## Locating a target bulk modulus among crystals that contain zinc

For a set of 16 crystals that contain zinc, a candidate with a bulk modulus of 59 GPa, within 4 GPa, was sought. The calculations were performed with the unnamed plane-wave code and r2SCAN, one candidate at a time.

Earlier calculations provide the formation energy for every candidate. These values are given below.

```
candidate              formation energy (eV/atom)
ZnS (wurtzite)                            -0.9954
MgZn3C4N8 (R-3m)                          -0.2876
ZnO (P6_3mc)                              -1.6269
ZnCu2GeTe4 (I-42m)                        -0.2282
ZnGeSb2 (I-42d)                           -0.0518
ZnAlGaO4 (Imma)                           -2.4472
ZnHgSe2 (P6_3mc)                          -0.5174
TiZnCu2Se2S2 (Fmm2)                       -0.8174
ZnCd3O4 (P-43m)                           -1.2650
MgZnHgTe3 (P3m1)                          -0.5840
ZnHg3Se4 (Cm)                             -0.3807
NaZnGe (P4/nmm)                           -0.1299
ZnHg2TeS2 (Imm2)                          -0.3964
ZnCu2SiSe4 (I-4)                          -0.4921
ZnGaAu (half-Heusler)                     -0.2117
ZnCu2PbSe2S2 (Fmm2)                       -0.4477
```

Earlier results for crystals that contain zinc show that those with a higher formation energy mostly have a lower bulk modulus. This trend was used to guide the choice of candidates.

Initially, ZnO was calculated, and its bulk modulus was found to be 150 GPa. This result is too high, so a crystal with a higher formation energy was chosen next: ZnHg3Se4, whose formation energy is -0.3807 eV/atom. It gave 51 GPa. A straight line through the last two results put the target at a formation energy of about -0.4814 eV/atom. Of the candidates left, ZnCu2SiSe4 came nearest, at -0.4921 eV/atom, and gave 71 GPa. Since the value exceeded the target, ZnHg2TeS2, with a higher formation energy of -0.3964 eV/atom, was calculated next, yielding 56 GPa. This crystal matches the target of 59 GPa within the tolerance and was accordingly taken as the result of the search.